Selecting among crystals that contain silicon by their mean nearest-neighbour distance

Which of 14 crystals that contain silicon has a mean nearest-neighbour distance of 2.74 Å, within 0.03 Å? The mean nearest-neighbour distance was calculated for one candidate at a time with rev-vdW-DF2 in CP2K. The table below lists the mean atomic mass of each candidate, which is already known.

```
candidate    structure  mean atomic mass (u)
Si2GeC2            R3m                  30.6
SiSe2             Ibam                  62.0
Hf3Si2Ge4         C222                  98.0
SiSnS2F2        Pmn2_1                  41.5
Hf2SiGe           Pmmm                 114.4
ZnSiP2             R3m                  38.9
TaNbW2Si5           Cm                  86.9
Ni2SiGe         Pmc2_1                  54.5
TaSiAs          P4/nmm                  94.7
ZrSiTe          P4/nmm                  82.3
Ta2Si4GeC5        P3m1                  50.6
Nb2Mo2Si7Ge       P4mm                  53.9
Si2GeC            P3m1                  35.2
HfTiTa2Si8          P2                  67.7
```

Within crystals that contain silicon, the mean atomic mass and the mean nearest-neighbour distance have mostly risen together in earlier results, those with a higher mean atomic mass having a larger mean nearest-neighbour distance. The next candidate is chosen accordingly.

1. A first calculation on Nb2Mo2Si7Ge yields 2.64 Å.
2. The value lies below the target. SiSe2, whose mean atomic mass is higher at 62.0 u, is therefore calculated next and gives 2.31 Å.
3. The result for SiSe2 does not follow the expected trend and moves away from the target. The mean atomic mass is therefore only a partial guide, and further candidates are considered. As the result falls short of the target, the search moves to a higher mean atomic mass. The next candidate, TaSiAs (94.7 u), yields 2.62 Å.
4. The last two results define a straight line. It reaches the target at a mean atomic mass of about 107.4 u. Among those left, Hf2SiGe is closest, at 114.4 u, and gives 2.72 Å.

The result falls within the tolerance, so this crystal is the one that was looked for, and the search ends after four runs.